From 10 crystals that contain gallium, a crystal is to be identified whose band gap is 1.42 eV, within 0.06 eV. The band gap is obtained one candidate at a time from PBEsol calculations in VASP 6.6.1.

The following table gives the mean atomic mass of all candidates, as known beforehand.

| candidate | structure | mean atomic mass (u) |
|---|---|---|
| YSc2GaSiO8 | Cm | 31.1 |
| Al2GaIn2N5 | C2 | 42.3 |
| NbGaS4 | R-3m | 48.5 |
| GaIn2SbAsP | Pm | 87.8 |
| ScGa2Mo | Pmm2 | 70.1 |
| YSc2Ga2N5 | R-3m | 38.8 |
| Al3Ga2In3PN7 | Cm | 43.4 |
| GaBiO3 | R32 | 65.3 |
| Ga4In3As5N2 | R3m | 73.3 |
| Ga2CdSe4 | Aem2 | 81.1 |

The choice is guided by earlier results for crystals that contain gallium: where the mean atomic mass is higher, the band gap mostly takes a smaller value.

Starting with GaIn2SbAsP, the calculated band gap is 0.00 eV.

Since the value is too low, a candidate with a lower mean atomic mass is chosen, namely GaBiO3 (65.3 u). The calculation gives 1.41 eV.

The result matches the target of 1.42 eV within the tolerance, so this crystal is the one looked for, found after two runs.